The aim is to identify which of 9 crystals of space group P4/mmm that contain tellurium has a lattice parameter c of 5.86 Å, within 0.07 Å. The lattice parameter c is calculated for one candidate at a time, using LDA in SIESTA 5.4.2.

The following table lists the candidates and their known mean atomic mass.

```
candidate,mean atomic mass (u)
Li5GaTeN2,28.89
CuPbTe2,131.49
Hg4Te2SeS,146.07
Li5AlTeN2,24.14
Pb2TeSe,155.24
Hg2TeS,140.21
Sn4Te2SeS,105.13
Sn2TeSe,111.00
Li5InTeN2,33.90
```

Previous calculations on crystals of space group P4/mmm that contain tellurium show a tendency for the lattice parameter c to be smaller when the mean atomic mass is higher. This tendency informs the choice of the next candidate.

1. Li5GaTeN2 is taken as the first candidate. The calculated lattice parameter c is 7.43 Å.
2. Being above the target, this result points to a crystal with a higher mean atomic mass. CuPbTe2, whose mean atomic mass is 131.49 u, gives 5.89 Å.

The target of 5.86 Å is met by CuPbTe2, which gives 5.89 Å. In total, two runs were required.